Search over strain along [010] under uniaxial stress for a chosen band gap in HfSnO4 (Cmmm)

At which strain along [010] under uniaxial stress does the band gap of HfSnO4 (Cmmm) come to 2.288 eV, within 0.005 eV? Calculations with PBEsol in GPAW are used to answer this. Calculations are available only at the following settings: -2, -1, 0, +1 and +2 %.

A first calculation at 0 % gives 2.317 eV.

That exceeds the target, but one point alone does not indicate which way to go. A second run at -2 % gives 2.361 eV.

A linear estimate based on the last two runs gives about +1.3 %. Taking the nearest available setting, +1 %, the result is 2.289 eV.

This is within the tolerance, and the search ends after three runs.